**The minimum direct gap of crystals that contain tantalum and the choice of a candidate**

Which of 12 crystals that contain tantalum has a minimum direct gap of 3.144 eV, within 0.080 eV? The minimum direct gap is calculated with SCAN in GPAW, one candidate at a time. The structures used were those relaxed previously with r2SCAN, a separate method.

The following table lists the mean atomic mass of each candidate, which is already known.

```
candidate,structure,mean atomic mass (u)
YTaO4,Cmmm,55.6
TaAlSiGeO8,I-4m2,36.4
YTaSiGeO8,I-4m2,41.5
LaTaSiGeO8,I-4m2,45.7
La2YTaO7,Cmmm,60.0
LuTaSiGeO8,I-4m2,48.7
TaBrO2,P4/mmm,73.2
ScTaPb2O6,P4/mmm,73.6
La2ScTaO7,Cmmm,56.0
La2TaAlO7,Cmmm,54.3
TaHO2,P4/mmm,53.5
Ta2O5,Pmm2,63.1
```

For crystals that contain tantalum, previous results indicate that the minimum direct gap is mostly smaller where the mean atomic mass is higher. Candidates are chosen accordingly. The first candidate is La2ScTaO7, whose minimum direct gap comes out as 3.249 eV. As the value is above the target, La2YTaO7 is tried next, having a higher mean atomic mass (60.0 u). It yields 3.839 eV. Against the rule of thumb, La2YTaO7 lies further from the target. Other factors besides the mean atomic mass evidently play a part, and the search goes on. As the value is above the target, Ta2O5 is tried next, having a higher mean atomic mass (63.1 u). It yields 3.124 eV. The crystal therefore meets the requirement, and the search stops after three runs.